This section determines, by PBEsol calculations in VASP, the biaxial strain in the (001) plane that brings the density of Zn3CdTe4 (Cm) to 5.871 g/cm³ within 0.007 g/cm³. Only the settings -2.25, -1.5, -0.75 and 0 % can be computed.

A first calculation at 0 % returns 5.778 g/cm³. It is known that stretching a crystal usually lowers its density. With the present value too low, the next run uses −1.5 % and gives 5.867 g/cm³. With this result the target of 5.871 g/cm³ is reached within the tolerance, and the search stops.